**Worked example: which biaxial strain in the (001) plane yields the wanted band gap for AlIn3P4 (P-43m)**

The band gap of AlIn3P4 (P-43m) depends on the biaxial strain in the (001) plane. We look for the biaxial strain in the (001) plane at which it equals 2.59 eV, within 0.02 eV. All runs use PBE0@PBE in GPAW 26.7.0. Before these calculations, all structures had been relaxed with r2SCAN. Runs are possible only at the settings -2.4, -1.2, 0, +1.2 and +2.4 %.

We begin at 0 %. The result is 2.54 eV. That is too low. A single point does not show the trend. A run at -2.4 % gives 2.62 eV. We draw a straight line through the last two results. It meets the target near -1.5 %. We run at -1.2 %, the closest setting, and get 2.58 eV. The tolerance is met. The search took three runs.